# Adjusting biaxial strain in the (0001) plane to reach a chosen mean nearest-neighbour distance in MnSnO3 (R3c)

The question addressed is which biaxial strain in the (0001) plane gives MnSnO3 (R3c) a mean nearest-neighbour distance of 2.0350 Å to within 0.0020 Å. The answer comes from a series of rigid-ion Morse calculations in LAMMPS 22 Jul 2025. No runs can be made between the listed settings, which are -2, -1, 0, +1 and +2 %.

The initial run is made at 0 % and returns 2.0511 Å. The value obtained so far is too high. Because stretching a crystal usually moves its atoms apart, the search moves to -2 %, which gives 2.0355 Å. With this, the target of 2.0350 Å is met within the tolerance, and no further runs are needed.